The pressure that gives Li2Te (antifluorite) a chosen mean nearest-neighbour distance

Task: find the pressure at which the mean nearest-neighbour distance of Li2Te (antifluorite) reaches 2.8277 Å, within 0.0030 Å. Calculations with PBE in SIESTA answer this. The available settings are 0, 0.5, 1 and 1.5 GPa, and nothing in between can be run.

The first run, at 0 GPa, gives 2.8488 Å.

So far the result is too high, and pressure usually brings the atoms closer together. That points to 0.5 GPa, which gives 2.8286 Å.

Here the search ends, since the result is within the tolerance.